This search aims to find the strain along [001] under uniaxial stress at which ZrTiSi4 (F222) attains a mean nearest-neighbour distance of 2.6420 Å, to within 0.0030 Å, using PBEsol calculations in SIESTA 5.4.2. Only the settings 0, +1, +2 and +3 % were available for the calculations, and any answer must be drawn from them.

Starting at 0 %, the calculation returns 2.5914 Å. The value so far was too low. Because stretching a crystal usually moves its atoms apart, the next run used +1 %, which gave 2.6082 Å. Drawing a straight line through the last two results places the target near +3.0 %. The run at +3 %, the nearest possible setting, gives 2.6418 Å. This meets the target of 2.6420 Å within the tolerance, and the search stops.